### Dependence of the volume per atom of Cd4TeSeS2 (Cm) on strain along [010] under uniaxial stress

Target: a volume per atom of 27.875 Å³ ± 0.030 Å³ for Cd4TeSeS2 (Cm). Parameter varied: strain along [010] under uniaxial stress. Method: Stillinger-Weber, LAMMPS. The protocol allows calculations at -1.5, 0, +1.5 and +3 % and at no intermediate or further settings.

An initial run at 0 % returns 27.661 Å³.

The current result is too low. It is known that stretching a crystal usually gives it more volume, so the search moves to +1.5 %, where the value is 27.866 Å³.

This is within the tolerance, and the search ends.